**Tuning the minimum direct gap of Ba2HfTiO6 (P4/mmm) through the biaxial strain in the (001) plane**

The goal is to find the biaxial strain in the (001) plane at which the minimum direct gap of Ba2HfTiO6 (P4/mmm) comes to 3.63 eV, give or take 0.01 eV. The tool for this is G0W0@HSE06, run in VASP. The atomic positions and cells come from an earlier relaxation with HSE06. The calculations could be run only at -1.5, -0.75, 0, +0.75 and +1.5 %.

The search begins at 0 %, which gives 3.61 eV.
The value is too low. One run cannot tell us the direction, so we try -1.5 % next. The result is 3.67 eV.
The last two runs define a straight line. It hits the target at roughly -0.50 %. At -0.75 %, the nearest setting, the value is 3.64 eV.
This result is close enough to the target of 3.63 eV. The search is over after three runs.